A surface energy of 0.652 J/m², with a tolerance of 0.100 J/m², is to be found among 12 films with (10-10) faces. Each candidate is calculated separately with PBE in GPAW 26.7.0. Values of mean nearest-neighbour distance known from earlier calculations are listed below for each candidate:

| candidate | crystal structure | film | mean nearest-neighbour distance (Å) |
|---|---|---|---|
| CuSe(10-10) | NiAs type | 6.7 Å | 2.5205 |
| TiNbC2(10-10) | R-3m | 3.6 Å | 2.0555 |
| HfTa2C3(10-10) | P-3m1 | 11.1 Å | 2.1259 |
| BP(10-10) | wurtzite | 8.3 Å | 1.9094 |
| Ba3Al3SiGe2(10-10) | R32 | 8.7 Å | 2.8364 |
| NaS(10-10) | P-62m | 4.4 Å | 2.4379 |
| Co2Rh(10-10) | CdI2 type | 4.5 Å | 2.4231 |
| AlAs(10-10) | wurtzite | 3.5 Å | 2.4244 |
| AlP(10-10) | wurtzite | 10.1 Å | 2.3369 |
| CrTe(10-10) | NiAs type | 7.2 Å | 2.8160 |
| LiAuSn(10-10) | P6_3/mmc | 8.2 Å | 2.8302 |
| NiPdBi2(10-10) | P-3m1 | 7.4 Å | 2.6974 |

For films with (10-10) faces, earlier results show that a larger mean nearest-neighbour distance mostly goes with a lower surface energy. This was used to guide the choice.

Starting with BP(10-10), a value of 1.457 J/m² is found. This is too high, so a crystal with a larger mean nearest-neighbour distance is taken next: HfTa2C3(10-10), with a mean nearest-neighbour distance of 2.1259 Å. It gives 3.683 J/m². The rule of thumb fails for HfTa2C3(10-10), whose result is further from the target. This shows that mean nearest-neighbour distance is not the whole story, and the search continues. As the result is above the target, Ba3Al3SiGe2(10-10) was chosen next for its larger mean nearest-neighbour distance (2.8364 Å). This gives 0.733 J/m². The result lies within tolerance, so this is the crystal being searched for.